We look for the biaxial strain in the (010) plane that brings the band gap of Ge2SeS (Pmn2_1) to 1.011 eV (tolerance 0.005 eV), calculating with LDA in FLEUR. The structures come from an earlier relaxation with r2SCAN+rVV10. Keep in mind that runs are restricted to -0.8, 0, +0.8 and +1.6 %.

The first run, at 0 %, gives 0.909 eV.

The value is below the target. To see which way the setting acts, we try +1.6 % and get 1.023 eV.

The results at 0 % and +1.6 % lie on either side of the target. A run at +0.8 %, between the two, gives 1.000 eV.

The search ends without a match. The target of 1.011 eV falls between the results for +0.8 % and +1.6 %, two neighbouring settings, and neither result is close enough. +0.8 % comes nearest with 1.000 eV. Interpolating linearly puts the target at about +1.18 %.